For ZrO2 (P2_1/c), the pressure is sought at which the band gap equals 6.166 eV to within 0.030 eV. The calculations employ HSE06@PBE and were run in GPAW 26.7.0. The geometries were not relaxed in the present calculations. They had been relaxed earlier with PBEsol. The runs are restricted to 0, 3, 6 and 12 GPa, and no other settings are available.

The initial run was made at 6 GPa and produced 5.879 eV.
The result lies below the target. Since one run alone does not indicate the direction of change, a further calculation was performed at 3 GPa. It gave 5.677 eV.
A linear estimate from the last two results places the target at about 10.3 GPa. The run was made at 12 GPa, the closest setting available, and yielded 6.163 eV.
The search is therefore complete, having required three runs in total.